# Finding the pressure that gives LuScAl2O6 (Pmma) a target volume per atom

We search for the pressure that brings the volume per atom of LuScAl2O6 (Pmma) to 9.950 Å³ within 0.010 Å³, using PBE in VASP. Runs are available at 0, 2, 4 and 6 GPa and at no other setting.

We start at 4 GPa and obtain 9.743 Å³.

With the value too low, the study turns to the side that the physics favours, because pressure lowers the volume per atom. It runs 0 GPa and obtains 9.947 Å³.

The value is close enough to the target, so the search concludes after two runs.